Among 10 crystals of three elements, one with a density of 4.2 g/cm³ within 0.4 g/cm³ is sought. Each candidate is calculated separately using r2SCAN in the unnamed plane-wave code.

The following table gives the known mean atomic mass of every candidate.

```
candidate	mean atomic mass (u)
TiMo2N3 (P-3m1)	46.96
MgSiSe3 (R-3)	57.86
Au2PtIr (P-6m2)	195.31
AlCuPt2 (P4/mmm)	120.17
CaWO4 (I4_1/amd)	47.99
AlRh2W (P4/mmm)	104.16
Ce2AsN (R-3m)	92.29
Mg3InC (Pm-3m)	39.95
Fe6Co5Ni (Cmmm)	57.37
Al6BiSb5 (P-4m2)	81.64
```

Among crystals of three elements, a higher mean atomic mass has mostly gone together with a higher density in earlier results, and the choice was made accordingly.

The first calculation is for Ce2AsN and gives 7.5 g/cm³. The value exceeds the target. Next is MgSiSe3, whose mean atomic mass is lower, at 57.86 u. The result is 4.5 g/cm³. The result matches the target of 4.2 g/cm³, so this is the crystal sought. The search took two runs.